The target is a maximum atomic spin moment of 0.40 μB, within 0.10 μB. The candidates are 10 crystals that contain nickel. Each run uses RPBE in SIESTA on one candidate. Before these calculations, all structures were relaxed with PBE.

Previous calculations provide the density of states near the Fermi level of all candidates. The table below lists them.

```
candidate           DOS within 0.2 eV of the Fermi level (states/eV per atom)
FeCo2Ni (Pmm2)                                                          0.832
MnNi2Sn (Heusler)                                                       0.611
Fe2CoNi (Pmmm)                                                          0.991
InNi3 (Cu3Au type)                                                      0.992
MnFeNi3Pt3 (P-4m2)                                                      0.609
NiAu2Pd (P4/mmm)                                                        1.173
TaCo2Ni (Pmm2)                                                          0.827
CoNiPd2 (P4/mmm)                                                        1.583
NbCo2Ni (Pmm2)                                                          0.880
YNi5 (P6/mmm)                                                           0.992
```

Among crystals that contain nickel, a higher density of states near the Fermi level mostly goes with a smaller maximum atomic spin moment. The search uses this to pick candidates.

1. The search starts with NbCo2Ni. The result is 1.46 μB.
2. This result is too high. A crystal with a higher density of states near the Fermi level is therefore next. This is NiAu2Pd, with a density of states near the Fermi level of 1.173 states/eV per atom. It gives 0.49 μB.

The target of 0.40 μB is reached within the tolerance. This crystal is the answer, found after two runs.